The question here is which of 12 crystals of space group P2/m has an effective hole mass of 1.25 mₑ, to within 0.04 mₑ. We calculate the effective hole mass for one candidate at a time with rev-vdW-DF2 in VASP 6.6.1.

Earlier calculations give the following band gaps for the candidates.

```
candidate  band gap (eV)
BiSbTeSe2            0.3
ZnCdH4O4             1.9
CdPbBr4              2.6
Sn2Se3S              0.5
HfPtS4               0.7
GeBiSbTe4            0.4
MgZnI4               1.9
ZrPtS4               0.6
GeSn3S8              0.8
PtSnS4               0.8
SnPbCl4              2.2
LaScO3               2.8
```

Earlier results for crystals of space group P2/m show that those with a larger band gap mostly have a larger effective hole mass, which guides the choice.

The first candidate is ZrPtS4, and its effective hole mass comes out as 0.57 mₑ. Since the value is too low, a crystal with a larger band gap comes next. That is ZnCdH4O4, at 1.9 eV, and it yields 1.24 mₑ. With 1.24 mₑ, ZnCdH4O4 meets the target of 1.25 mₑ, after two runs in total.